Tuning the density of MnCd2Rh (Heusler) by pressure

The task is to find the pressure at which MnCd2Rh (Heusler) has a density of 9.50 g/cm³, to within 0.03 g/cm³. The calculations use SevenNet-0 in SevenNet 0.13.0. Only the settings 0, 1.5, 3, 4.5 and 6 GPa are available for runs.

The first run, at 4.5 GPa, gives 9.59 g/cm³. The value so far is too high. Since pressure raises the density, the next run uses 3 GPa. It gives 9.45 g/cm³. Between the neighbouring settings 3 GPa and 4.5 GPa the result passes the target of 9.50 g/cm³, yet neither falls within the tolerance. The closer one is 3 GPa, at 9.45 g/cm³. By linear interpolation the target would be reached at about 3.5 GPa.